Finding a crystal with a target band gap among crystals that contain oxygen

Goal: find, among 11 crystals that contain oxygen, one with a band gap of 5.59 eV (±0.20 eV). Each candidate is calculated in turn with LDA in the unnamed code. The table gives the mean atomic mass, known beforehand for all candidates.

| candidate | structure | mean atomic mass (u) |
|---|---|---|
| Ba2CuO2Br | R-3m | 75 |
| LiTaO3 | Pnma | 47 |
| BeSO4 | I-4 | 18 |
| BaO | zinc blende | 77 |
| HgO | P3_121 | 108 |
| SiO2 | P4_32_12 | 20 |
| P2O5 | Fdd2 | 20 |
| BaSnO3 | cubic perovskite | 61 |
| MgO | P-1 | 20 |
| MgZnO2 | P3m1 | 30 |
| SnO2 | Amm2 | 50 |

The choice uses a trend from earlier results for crystals that contain oxygen: where the mean atomic mass is higher, the band gap is mostly smaller.

1. First up: LiTaO3, giving 2.79 eV.
2. Too low. A lower mean atomic mass should help, so the next candidate is BeSO4, with a mean atomic mass of 18 u. It gives 7.09 eV.
3. Joining the last two results by a straight line, the target falls at a mean atomic mass of about 28 u. Next is MgZnO2, at 30 u: 1.84 eV.
4. As the value fell short of the target, SiO2, whose mean atomic mass is lower at 20 u, was calculated next and gave 5.57 eV.

This crystal fits, so the search stops.